**Screening crystals of space group R3m that contain selenium for a target band gap**

Among 10 crystals of space group R3m that contain selenium, a crystal with a band gap of 0.97 eV, within 0.02 eV, is sought. The candidates are calculated individually with LDA in GPAW. Earlier calculations provide the formation energy for every candidate, as given in the following table.

| candidate | formation energy (eV/atom) |
|---|---|
| WTeSe | -0.34 |
| MoTeSe | -0.50 |
| WSe2 | -0.61 |
| Mg2SeS | -1.37 |
| NaAsSe2 | -0.52 |
| WSeS | -0.82 |
| InSbTeSe2 | -0.28 |
| VCu3Se3S | -0.52 |
| MgPbSeS | -0.95 |
| MgPbSe2 | -0.70 |

Among crystals of space group R3m that contain selenium, a higher formation energy has in earlier results mostly gone together with a smaller band gap. The search makes use of this tendency.

1. The first candidate is MoTeSe, with a band gap of 0.58 eV.
2. Being too low, the last result points to a lower formation energy. MgPbSe2, with -0.70 eV/atom, is calculated next and gives 0.97 eV.

With this result inside the tolerance, the crystal is identified and the search stops.